The question was which of 9 crystals of space group P3m1 has an effective electron mass of 0.103 mₑ, to within 0.010 mₑ. I calculated the effective electron mass for one candidate at a time with SCAN in GPAW. These calculations start from structures relaxed earlier with PBEsol.

Here are the minimum direct gaps of the candidates, as known from previous calculations:

| candidate | minimum direct gap (eV) |
|---|---|
| GaIn5P6 | 0.82 |
| Zn3BeS4 | 3.23 |
| LaScO3 | 4.25 |
| ZnCdHgTe3 | 0.35 |
| ScGaN2 | 2.73 |
| MgZnSe2 | 2.18 |
| GaBP2 | 1.40 |
| Al2InAs2P | 1.37 |
| Al2BAs2P | 0.90 |

Past results for crystals of space group P3m1 show the minimum direct gap and effective electron mass rising together for the most part, with a larger minimum direct gap generally meaning a larger effective electron mass. That shaped the order of the search.

The first candidate was LaScO3, with an effective electron mass of 1.003 mₑ. That is too high, so the next candidate had a smaller minimum direct gap: ZnCdHgTe3, at 0.35 eV. It gave 0.035 mₑ. Going by a straight line through the last two results, the target should lie at a minimum direct gap near 0.62 eV. I chose GaIn5P6 (0.82 eV), the closest of those not yet tried, and got 0.098 mₑ. This crystal fits the target, so no further candidates needed checking.